Locating the strain along [1-100] under uniaxial stress at which TaNbN2 (P321) attains a required density

Using VASP with PBEsol, we determined which strain along [1-100] under uniaxial stress brings the density of TaNbN2 (P321) to 11.19 g/cm³, allowing a deviation of 0.01 g/cm³. Runs are available at -1.5, -0.75, 0, +0.75 and +1.5 % and at no other settings.

At 0 %, the calculated value is 11.15 g/cm³. The value obtained so far is too low. Since stretching a crystal usually lowers its density, the next run was made at -0.75 %, which gives 11.19 g/cm³. With the target of 11.19 g/cm³ now matched within the tolerance, the search ends after two runs.